## Finding a crystal with a given minimum direct gap among crystals that contain aluminium

Task: among 12 crystals that contain aluminium, find one with a minimum direct gap of 6.242 eV, within 0.200 eV. Each candidate is calculated in turn with r2SCAN in VASP 6.6.1. Relaxation of the structures was done earlier, with PBE. The table below gives the known mean atomic mass of each candidate.

```
candidate           mean atomic mass (u)
ScAlGaInSe6 (Cm)                      73
BaAlGaTe4 (I222)                     106
Al2SiO5 (C2/c)                        20
AlIn4As4P (R3m)                       82
ScAl3N4 (Pm-3m)                       23
AlAgO2 (R-3m)                         42
AlGaSe3 (R32)                         67
Al3Ga3In2N8 (Cm)                      39
AlGa3Sb2As2 (Pmm2)                    79
AlPO4 (P3_221)                        20
Al5As4P (Imm2)                        47
LuAlSi2O7 (C2/m)                      34
```

Earlier results for crystals that contain aluminium help here. In these, the minimum direct gap is mostly smaller when the mean atomic mass is higher.

First candidate: BaAlGaTe4. Result: 1.427 eV. Below the target. The next candidate, Al5As4P, has a lower mean atomic mass of 47 u. It gives 1.800 eV. This is too low, so we need a lower mean atomic mass. Al2SiO5 has 20 u. Its result is 6.314 eV. This crystal matches the target. The search ends.